**Screening crystals of space group I4mm for a target volume per atom**

Among 11 crystals of space group I4mm, one with a volume per atom of 17.223 Å³ within 0.500 Å³ is sought. LDA calculations in CP2K 2026.2, one candidate at a time.

Mean atomic mass, already known, for each candidate:

```json
[
  {"candidate": "Mg3PbO4", "mean atomic mass (u)": 43},
  {"candidate": "ZrTiN2O", "mean atomic mass (u)": 37},
  {"candidate": "ZnSnPb3S5", "mean atomic mass (u)": 97},
  {"candidate": "Sn3PbO4", "mean atomic mass (u)": 78},
  {"candidate": "SnP", "mean atomic mass (u)": 75},
  {"candidate": "SnAs", "mean atomic mass (u)": 97},
  {"candidate": "LaMgScO4", "mean atomic mass (u)": 39},
  {"candidate": "MgSnO2", "mean atomic mass (u)": 44},
  {"candidate": "LaGa3Cu", "mean atomic mass (u)": 82},
  {"candidate": "SnSb", "mean atomic mass (u)": 120},
  {"candidate": "LaScZnO4", "mean atomic mass (u)": 45}
]
```

Previous results for crystals of space group I4mm mostly pair a higher mean atomic mass with a larger volume per atom, and candidates are chosen accordingly.

First candidate: LaScZnO4, 12.187 Å³. Since the target is undershot, the next candidate is Sn3PbO4, whose mean atomic mass is higher at 78 u, and it returns 17.240 Å³. Close enough to 17.223 Å³, so this is the crystal sought.